Which of 16 crystals of three elements reaches a minimum direct gap of 1.04 eV, within 0.10 eV? To answer this, I computed the minimum direct gap of one candidate at a time with r2SCAN in VASP. The following table gives the previously calculated volume per atom for each candidate.

```
candidate	volume per atom (Å³)
SrGa2Se4 (Cccm)	27.215
Hf2SnO6 (Immm)	10.740
ZnSnO3 (R3c)	11.260
Zr7P4O8 (P-1)	16.153
MgSn2O3 (Cmm2)	17.813
Zr3HfO8 (P4/mmm)	10.906
ZrSeS (C2)	25.219
Zr3GeO8 (Amm2)	11.079
BaSb2O6 (P-31m)	15.816
Li2GeS3 (Cmc2_1)	20.344
GaCuTe2 (I-42d)	27.333
Cd4Te3Se (P-4m2)	33.661
YTlSe2 (R-3m)	29.140
RbMgBi (P4/nmm)	35.926
Ge4Te3Se (Cm)	26.960
YH2Cl (P6/mmm)	16.755
```

Among crystals of three elements, a larger volume per atom has in earlier calculations mostly gone together with a smaller minimum direct gap, and I relied on this to choose the next candidate. The search opened with YTlSe2, which yielded 2.45 eV. Since the result is above the target, the next candidate was RbMgBi, with a larger volume per atom of 35.926 Å³. This gave 0.89 eV. A linear estimate from the last two results places the target near a volume per atom of 35.273 Å³. The nearest remaining candidate is Cd4Te3Se, with 33.661 Å³, which gave 1.02 eV. This matches the target of 1.04 eV within the tolerance, so the search ended here after three runs.